### Picking one of the films that contain platinum by its ionisation energy

The target was an ionisation energy of 5.937 eV, within 0.100 eV, and the candidates were 13 films that contain platinum. I calculated them one at a time with PBE in Quantum ESPRESSO.

Earlier calculations had given the mean nearest-neighbour distance for every candidate, listed below.

```
candidate	crystal structure	film	mean nearest-neighbour distance (Å)
PdPtS2(100)	P2/m	15.3 Å	2.3116
Cs2PtI3Cl3(11-20)	R3m	8.0 Å	2.7434
K2PtBr6(111)	Fm-3m	18.3 Å	2.7479
Na2PtO2(010)	Immm	4.6 Å	2.1415
TiPtSi2(100)	Pmn2_1	3.6 Å	2.4022
Zr2Pt2SiGe(11-20)	R3m	4.4 Å	2.5445
K2PtCl6(111)	Fm-3m	17.3 Å	2.5886
TiPtSi(110)	half-Heusler	8.3 Å	2.4781
PtSb2(001)	Pa-3	6.5 Å	2.6278
TiPtSiGe(100)	Pmn2_1	3.6 Å	2.4062
Pt3Ge2(100)	Cmcm	3.5 Å	2.4024
PtTeSe(11-20)	P-3m1	3.9 Å	2.4952
Zr2NiPtSn2(11-20)	R3m	4.4 Å	2.5522
```

Earlier results for films that contain platinum showed that those with a larger mean nearest-neighbour distance mostly had a higher ionisation energy, so I used that to guide the choice.

1. My first pick was Pt3Ge2(100), with a result of 4.987 eV.
2. That was too low, so I took a crystal with a larger mean nearest-neighbour distance next: Zr2Pt2SiGe(11-20), with a mean nearest-neighbour distance of 2.5445 Å. It gave 3.897 eV.
3. The step to Zr2Pt2SiGe(11-20) led away from the target, against expectation, so the mean nearest-neighbour distance did not tell the whole story. The search continued. Since the value was too low, I went for K2PtBr6(111), with a larger mean nearest-neighbour distance of 2.7479 Å. It came out at 6.252 eV.
4. A linear estimate from the previous two results put the target at a mean nearest-neighbour distance near 2.7207 Å. Next was Cs2PtI3Cl3(11-20), whose mean nearest-neighbour distance of 2.7434 Å was the closest left, and it came out at 6.003 eV.

That was within the tolerance of the target, so this crystal was the one I was looking for.